**Selecting from crystals of space group P-4m2 by longitudinal speed of sound**

The task is to find, among 14 crystals of space group P-4m2, a crystal whose longitudinal speed of sound is 3.4 km/s, to within 0.1 km/s. Each candidate is calculated in turn with PET-OMat-S in UPET.

For each candidate we already know the mean atomic mass, as the following table shows.

| candidate | mean atomic mass (u) |
|---|---|
| In2AsP | 83.88 |
| NbPt2Mo5 | 120.35 |
| Li12CrMoN8 | 15.60 |
| CdCuS2 | 60.02 |
| Si3Ge | 39.22 |
| Si3Sn | 50.74 |
| Ti3V3Tl2C2 | 72.92 |
| AgGaS2 | 60.43 |
| V3Fe3Co2 | 54.78 |
| GaAgSe2 | 83.88 |
| GePb4C3 | 117.18 |
| HgCdSe2 | 117.74 |
| Nb2Co3Ru3 | 83.23 |
| CdSnN2 | 64.78 |

Earlier results for crystals of space group P-4m2 show that those with a higher mean atomic mass mostly have a lower longitudinal speed of sound, and this guides the choice of candidates.

Our first choice is AgGaS2, and its longitudinal speed of sound turns out to be 4.5 km/s. Too high. GaAgSe2, with a higher mean atomic mass of 83.88 u, comes next. It yields 3.7 km/s. This is too high, so a crystal with a higher mean atomic mass comes next: HgCdSe2, with 117.74 u. It gives 3.1 km/s. Below the target: a lower mean atomic mass is needed, and GePb4C3, at 117.18 u, gives 3.5 km/s. This crystal therefore meets the target, and the search stops after four runs.